The task is to find the share of S replaced by Te that brings the lattice parameter a of HfSnS4 (P2/m) to 6.727 Å, within 0.040 Å. Each run is a calculation with r2SCAN+D3(BJ) in VASP 6.6.1. Only the settings 0, 25, 50, 75 and 100 % are available for the calculations.

Start with a run at 0 %. This gives 5.917 Å. A first result below the target at the outermost setting leaves only one direction open. The search therefore turns to 25 % and finds 6.337 Å. A straight line through the last two runs reaches the target at about 48 %. The nearest available setting is 50 %. It gives 6.585 Å. We draw a straight line through the last two results. It meets the target near 64 %. We run at 75 %, the closest setting, and get 6.620 Å. The value moved toward the target without reaching it. So we go further, to 100 %. The result is 6.712 Å. This is within the tolerance. The search ends here.